Finding the strain along [010] under uniaxial stress that gives KZr2BiO6 (Pmm2) a chosen band gap

This part searches for a value of the strain along [010] under uniaxial stress that brings the band gap of KZr2BiO6 (Pmm2) to 5.832 eV. Results within 0.008 eV count as a match. The method is GLLB-SC, and the program is GPAW. The structures used here come from an earlier relaxation with PBE. The calculations can only be done at 0, +1.2, +2.4 and +3.6 %.

The first calculation is at 0 %. The result is 5.945 eV. A value above the target at the end of the range leaves only one direction open. The run with +1.2 % comes next and gives 5.884 eV. A straight line through the last two runs reaches the target at about +2.2 %. The nearest available setting is +2.4 %. It gives 5.833 eV. The target of 5.832 eV is met within the tolerance. The search took three runs.